This search looks for the biaxial strain in the (001) plane that gives TiRu2W (P4/mmm) a mean nearest-neighbour distance of 2.6299 Å ± 0.0010 Å. The runs are made with r2SCAN in VASP 6.6.1. Results can be obtained at -4.5, -3, -1.5 and 0 % only.

At 0 %, the first calculation gives 2.6405 Å. So far the value is too high. It is known that stretching a crystal usually moves its atoms apart. This points to −1.5 % as the next setting. The result is 2.6318 Å.

The result is still short of the target, though it moved the right way. The next run, at −4.5 %, gives 2.6251 Å. A straight line through the last two runs reaches the target near −2.4 %. The nearest available setting is −3 %, which gives 2.6269 Å. The results for −3 % and −1.5 % lie on either side of 2.6299 Å. These are neighbouring settings. Neither falls within the tolerance. The closer result comes from −1.5 %: 2.6318 Å. A straight line between them would reach 2.6299 Å near −2.1 %.